Determination of the biaxial strain in the (0001) plane that sets the volume per atom of InSbTeSe2 (R3m)

This search looks for the biaxial strain in the (0001) plane that gives InSbTeSe2 (R3m) a volume per atom of 27.73 Å³, allowing 0.04 Å³. All runs are done in the unnamed code with PBE+D3(BJ). Only the settings -2, -1, 0, +1 and +2 % are accessible to the calculations.

Run 1 is made at 0 %. Result: 27.50 Å³. So far the result is too low. It is known that stretching a crystal usually gives it more volume. The next setting is therefore +2 %, and it yields 27.90 Å³.

The last two runs define a straight line that meets the target at about +1.2 %. At +1 %, the nearest setting available, the result is 27.72 Å³. The value is within the tolerance. The search ends.